**Matching a required longitudinal speed of sound within crystals that contain indium**

Objective: identify which of 9 crystals that contain indium has a longitudinal speed of sound of 5.666 km/s, within 0.090 km/s. The longitudinal speed of sound is calculated with SevenNet-0 in SevenNet 0.13.0, one candidate at a time. The mean atomic mass of each candidate is already known and is listed below.

| candidate | structure | mean atomic mass (u) |
|---|---|---|
| Al2In4Sb5As | P3m1 | 99.7 |
| Ga5InP6 | R3 | 54.1 |
| InCuW2O8 | P2 | 56.2 |
| Al2In2SiO8 | C2/m | 33.8 |
| MgAlInO4 | R3m | 32.9 |
| ScAlIn2N4 | Cmmm | 44.7 |
| Zn2In2O5 | P6_3/mmc | 48.9 |
| Ba3SrIn4O10 | P1 | 62.2 |
| ScInN2 | Pmmn | 46.9 |

Guide for crystals that contain indium: a higher mean atomic mass mostly means a lower longitudinal speed of sound, according to earlier results.

Starting with InCuW2O8, the calculated longitudinal speed of sound is 4.499 km/s. Since the value falls short of the target, Al2In2SiO8 is chosen next for its lower mean atomic mass of 33.8 u. Result: 6.778 km/s. Joining the last two results by a straight line gives a mean atomic mass of roughly 44.7 u for the target. The closest candidate left is ScAlIn2N4, with 44.7 u. It gives 6.834 km/s. The result for ScAlIn2N4 moved away from the target, contrary to the rule of thumb. The mean atomic mass is therefore not the only factor. The search continues. To bring the value down, a crystal with a higher mean atomic mass is taken: Zn2In2O5, at 48.9 u. Its result is 5.626 km/s. This crystal meets the target of 5.666 km/s within tolerance. The search ends after four runs.